Target for this search: a maximum zone-centre phonon frequency without LO shift of 234 cm⁻¹, within 4 cm⁻¹, among 8 crystals that contain cobalt. The candidates are calculated one by one with SevenNet-0 in SevenNet 0.13.0. The mean atomic mass of each candidate, known beforehand, is given in the table below.

| candidate | mean atomic mass (u) |
|---|---|
| Cd2Co6CN (P4/mmm) | 60.44 |
| Co4GePb (P-6m2) | 85.93 |
| Fe2Co3Ni6Pt (Pm) | 69.64 |
| Al2CoNi (P4/mmm) | 42.90 |
| Fe3CoNi2 (C2/m) | 57.31 |
| Co3Ni3Mo2 (P4mm) | 68.10 |
| Fe2Co3Pt3 (R-3m) | 109.22 |
| FeCo4Ni (P3m1) | 58.38 |

Among crystals that contain cobalt, a higher mean atomic mass has in earlier results mostly gone with a lower maximum zone-centre phonon frequency without LO shift, and the selection is made accordingly.

1. The search began with Fe3CoNi2. Its maximum zone-centre phonon frequency without LO shift came out as 267 cm⁻¹.
2. The value lies above the target. The next calculation was for Cd2Co6CN, which has a higher mean atomic mass (60.44 u), and the result was 659 cm⁻¹.
3. The result for Cd2Co6CN moved away from the target, contrary to the rule of thumb. The mean atomic mass is evidently not the sole factor. The search continues. As the value is too high, the search moved to a higher mean atomic mass, choosing Fe2Co3Pt3 (109.22 u). The calculation gave 237 cm⁻¹.

This identifies the crystal in question, and no further candidates were examined.